To find the strain along [11-20] under uniaxial stress for which the band gap of ZnS (wurtzite) equals 2.12 eV within 0.01 eV, we run a series of PBEsol calculations in Elk 10.4.9. Runs can be carried out at 0, +0.8, +1.6 and +2.4 % but not in between or beyond these settings.

A first calculation at 0 % yields 2.15 eV.

Next came +0.8 %, which gave 2.12 eV. It was chosen because the first run, made at the outermost setting, had produced a value that was too high, leaving only the settings on one side. This meets the tolerance, and the search ends here, having taken two runs in total.